**Screening crystals of three elements by shear modulus**

We have 10 crystals of three elements. We want one with a shear modulus of 45.1 GPa, give or take 2.0 GPa. Each candidate is calculated in turn with PBE in CP2K. For each candidate, earlier calculations provide the mean nearest-neighbour distance. These values are collected below.

```
candidate              mean nearest-neighbour distance (Å)
SiSn2Pb7 (R3m)                                       2.911
Ca3SnO (Pm-3m)                                       2.632
Al2NiRu (P4/mmm)                                     2.563
Rb4Br3Cl (Pm-3m)                                     3.481
Na4Br3Cl (Pm-3m)                                     2.981
Li6MoO6 (R-3)                                        1.934
LiZnAs (half-Heusler)                                2.588
Nb6SiPb (Pm-3)                                       2.613
In2TeSe (P4/mmm)                                     3.060
NaScF4 (R-3m)                                        2.149
```

For crystals of three elements, mean nearest-neighbour distance and shear modulus tend to move in opposite directions. A larger mean nearest-neighbour distance mostly means a lower shear modulus. This trend steers the search.

1. The first candidate is NaScF4. Its shear modulus comes out as 28.9 GPa.
2. The result is too low. Li6MoO6 has a smaller mean nearest-neighbour distance, namely 1.934 Å. It comes out at 46.6 GPa.

This is the crystal we were looking for. Its result matches the target, 45.1 GPa.